You want to know what biaxial strain in the (001) plane brings the mean nearest-neighbour distance of Ni5Ir3Si6Ge2 (Pm) to 2.3538 Å, give or take 0.0010 Å. I find out with PET-OMat-S in UPET. Keep in mind that the setup allows -2, -1, 0, +1 and +2 % and nothing else.

The first result, at 0 %, is 2.3493 Å. The value so far is too low. Since stretching a crystal usually moves its atoms apart, I move to +2 %, which gives 2.3589 Å. Drawing a straight line through the last two results, I expect the target near +0.9 %. I run the nearest available setting, +1 %, and get 2.3539 Å. This meets the target 2.3538 Å within the tolerance, so no further runs are needed.